The target is a mean nearest-neighbour distance of 2.24 Å, within 0.03 Å. The candidates are 11 crystals that contain oxygen. They are calculated one after the other with r2SCAN in the unnamed code. The table lists the mean atomic mass of each candidate, which is already known:

| candidate | structure | mean atomic mass (u) |
|---|---|---|
| ZrHf2TiO8 | C222 | 52.01 |
| TaGaO4 | C2/m | 52.44 |
| RbBiO2 | R-3m | 81.61 |
| LiNbO3 | P2_1/c | 29.57 |
| Ba3Sr2Ta2Nb2O15 | P3m1 | 57.29 |
| GeO2 | P6_422 | 34.88 |
| Ba2CuO2F | R-3m | 64.87 |
| Ba8Sb4H2O | I4/mmm | 106.91 |
| CO2 | P6_422 | 14.67 |
| HgSnCO | R3m | 86.83 |
| BaSrCa2Ti4O12 | I4/mmm | 34.43 |

We rely on a trend seen in crystals that contain oxygen. There, the mean nearest-neighbour distance is mostly larger when the mean atomic mass is higher. The trend applies only to crystals that contain oxygen.

The first candidate is Ba8Sb4H2O. Its mean nearest-neighbour distance comes out at 2.95 Å.

The result is above the target, so we pick a crystal with a lower mean atomic mass. This is Ba3Sr2Ta2Nb2O15, with 57.29 u. It yields 2.08 Å.

A straight line through the last two results puts the target at a mean atomic mass of about 66.42 u. Of the remaining candidates, Ba2CuO2F comes nearest, at 64.87 u. It gives 2.23 Å.

Its result lies within the tolerance of the target value, 2.24 Å. This crystal is the one sought.